Which share of As replaced by P gives AlInBiAs (R3m) the right lattice parameter a

The question here is at which share of As replaced by P the lattice parameter a of AlInBiAs (R3m) reaches 7.645 Å, within 0.010 Å. We'll answer it with PBE calculations in GPAW 26.7.0. Keep in mind that the choices are 0, 33.3, 66.7 and 100 %. We can't do a run at any other setting.

At 0 %, the result is 7.724 Å. Too high on the first try, and that was at the end of the range, so there is nothing further in that direction. We go to 66.7 %, which comes out at 7.627 Å. The results at 0 % and 66.7 % straddle the target, so we go to 33.3 %, between the two, and get 7.675 Å. Neither 33.3 % nor 66.7 % gets within the tolerance of the target, even though 7.645 Å falls between their results and there is no setting in between. Of the two, 66.7 % comes closest, at 7.627 Å. Drawing a line between them, we'd expect to reach the target near 54 %.